This search concerns NbH2 (fluorite): which strain along [001] under uniaxial stress gives a transverse strain of 0.84 %, within 0.08 %? Each run is a PET-OMat-S calculation in UPET. We can only run the calculations at -2.4, -1.2, +1.2 and +2.4 %.

First setting: -1.2 %. Result: 0.42 %.

Because a crystal that is stretched in one direction usually shrinks across it and the current value is too low, the next setting to try is -2.4 %. This yields 0.84 %. The value lies within the tolerance of the target, so no further runs are needed.